## Target maximum zone-centre phonon frequency without LO shift in crystals that contain aluminium

We look for a maximum zone-centre phonon frequency without LO shift of 854 cm⁻¹, within 20 cm⁻¹, among 11 crystals that contain aluminium. Each candidate gets its own AM05 calculation in SIESTA. Each candidate's mean atomic mass is already available. The table shows it:

```
candidate             mean atomic mass (u)
Al4AsP3 (P-4m2)                      34.47
AlInO3 (R3m)                         37.96
Al2Pt (antifluorite)                 83.01
Mg2TaAlO6 (Fm-3m)                    35.25
NbAlO4 (Pnc2)                        30.65
BaAlSi (P-6m2)                       64.13
Al2NiRh (Heusler)                    53.89
YAlN2 (R-3m)                         35.98
AlGaIn2Sb4 (P-42m)                  101.67
Ba2TaAlO6 (Fm-3m)                    57.86
AlGa4 (P4/nbm)                       61.17
```

Earlier work on crystals that contain aluminium links mean atomic mass to maximum zone-centre phonon frequency without LO shift. A higher mean atomic mass mostly comes with a lower maximum zone-centre phonon frequency without LO shift. The choice of candidates follows this.

The first candidate is Al4AsP3. Its maximum zone-centre phonon frequency without LO shift comes out at 461 cm⁻¹.

The value falls short. A lower mean atomic mass should help, so NbAlO4 (30.65 u) is next. It gives 867 cm⁻¹.

This is within the tolerance. The search is complete.